Finding the pressure that gives MgF2 (rutile) a chosen density

This section searches for the pressure that gives MgF2 (rutile) a density of 3.16 g/cm³, within 0.01 g/cm³, using PET-OMat-S in UPET. In this workflow the setting can take the values 0, 2, 4 and 6 GPa and nothing in between.

A first run at 0 GPa yields 3.04 g/cm³. So far the result is too low, and pressure raises the density. The search therefore moves to 2 GPa, on the side that corrects this, and obtains 3.10 g/cm³.

A linear estimate based on the last two runs points to about 4.0 GPa. At 4 GPa, the closest setting available, we obtain 3.16 g/cm³. This meets the target within the tolerance, and the search is complete after three runs.